Task: find, among 10 crystals that contain manganese, a crystal whose band gap is 2.29 eV (tolerance 0.02 eV). Method: PBEsol+DMFT, program: w2dynamics 1.1.5 on the bands of Quantum ESPRESSO 7.5, one candidate per run. The structures used here are those relaxed with HSE06. DMFT describes the paramagnet at 600 K.

The table below gives the known mean atomic mass of each candidate.

| candidate | structure | mean atomic mass (u) |
|---|---|---|
| La2MnCdO6 | R-3 | 54.1 |
| MnTe | zinc blende | 91.3 |
| MnZnF6 | Fm-3m | 29.3 |
| MgMnW2O8 | P2 | 47.9 |
| MnSnO3 | R-3 | 44.3 |
| SrMnTeO6 | P312 | 40.7 |
| SrMnWO6 | P312 | 46.9 |
| MnS | wurtzite | 43.5 |
| MgMnW2O8 | P-1 | 47.9 |
| Mn2As2O7 | C2/m | 33.8 |

Among crystals that contain manganese, a higher mean atomic mass has mostly gone with a smaller band gap in earlier results. The search uses this as a guide.

1. Mn2As2O7 is calculated first and gives 3.33 eV.
2. To lower the result, MnTe is taken next, with a higher mean atomic mass of 91.3 u. It gives 2.29 eV.

This is the crystal that was looked for. The search took two runs.